# Searching crystals of two elements for a chosen band gap

This part looks for a crystal among 13 crystals of two elements whose band gap is 5.83 eV, with a tolerance of 0.10 eV. Candidates are calculated one after the other with PBEsol+D3, using GPAW. The crystal structures used here had been relaxed beforehand with a different method, PBEsol.

For every candidate, the mean atomic mass is already available, as shown below.

```
candidate,mean atomic mass (u)
GeO2 (P3_121),34.9
SnO2 (P4_2/mnm),50.2
BaPb (Cmcm),172.3
CaZn2 (Imma),56.9
AlP (zinc blende),29.0
CaC2 (I4/mmm),21.4
Ga2O3 (R-3c),37.5
Ga3Cd5 (Pmmm),96.4
InTe (Pnnm),121.2
InSe (Pnnm),96.9
BAs (zinc blende),42.9
Al2Te3 (I4_1md),87.4
SiO2 (P3_121),20.0
```

For crystals of two elements, previous calculations suggest that a higher mean atomic mass usually goes together with a smaller value of the band gap. The search made use of this trend.

For the first candidate, GeO2, the calculated band gap is 3.37 eV. The value is too low. The next choice is therefore SiO2, which has a lower mean atomic mass of 20.0 u, and its result is 5.81 eV. This matches the target of 5.83 eV within the tolerance, so the search among the crystals ends here.